### Candidates for a target formation energy among crystals of four elements

This section searches 11 crystals of four elements for one with a formation energy of -1.24 eV/atom to within 0.10 eV/atom, calculating the formation energy of each candidate in turn with PBE in CP2K 2026.2.

The mean atomic mass of each candidate is already known:

| candidate | structure | mean atomic mass (u) |
|---|---|---|
| Zn6CdHgSe8 | Cm | 83.57 |
| Ti2MoCN2 | Imm2 | 38.62 |
| Pd5Pt3Si4Ge4 | Cm | 95.01 |
| Ni2W2CS | Pmn2_1 | 88.19 |
| YSc2InN4 | R3m | 43.71 |
| ZrTiPb2O6 | I4/m | 64.95 |
| YSc4Al3N8 | Pm | 28.86 |
| Ag2As2Se3S3 | Cm | 69.87 |
| TiCo6Si2Ge4 | P-6m2 | 57.55 |
| Cs2LaTa2O8 | P4/mmm | 68.82 |
| NaLaVO4 | I4mm | 39.55 |

For crystals of four elements, earlier results indicate that the formation energy is mostly higher when the mean atomic mass is higher. This is used to select candidates.

1. The first candidate is Zn6CdHgSe8. Its formation energy comes out as -0.63 eV/atom.
2. Too high. Moving to a lower mean atomic mass, Ag2As2Se3S3 (69.87 u) is calculated next and gives -0.01 eV/atom.
3. With Ag2As2Se3S3, the result moved away from the target instead of toward it. The mean atomic mass alone does not decide, and the search is continued. Since the result exceeds the target, the search turns to NaLaVO4, whose mean atomic mass is lower, at 39.55 u. Its result is -2.61 eV/atom.
4. By a linear estimate, the target corresponds to a mean atomic mass of roughly 55.53 u. Of those left, TiCo6Si2Ge4, at 57.55 u, is the closest and yields -0.29 eV/atom.
5. The straight line through the two latest results reaches the target near a mean atomic mass of 50.18 u. The nearest candidate left is YSc2InN4, at 43.71 u, which gives -1.27 eV/atom.

With a deviation from -1.24 eV/atom inside the tolerance, this crystal is the one sought.